### Finding the share of Ru replaced by Ni that gives AlRu (CsCl type) a target mean nearest-neighbour distance

For AlRu (CsCl type), we look for the share of Ru replaced by Ni at which the mean nearest-neighbour distance comes to 2.4986 Å within 0.0050 Å. All runs use PET-OMat-S and are done in UPET. Runs can be done at 0, 25, 50, 75 and 100 %, but not at any setting in between or beyond.

Our starting point is 75 %, which gives 2.5285 Å. Since the result is too high and the direction is not yet known, we make a second run at 100 %. The result is 2.4992 Å. This lies within the tolerance, and we stop here after two runs.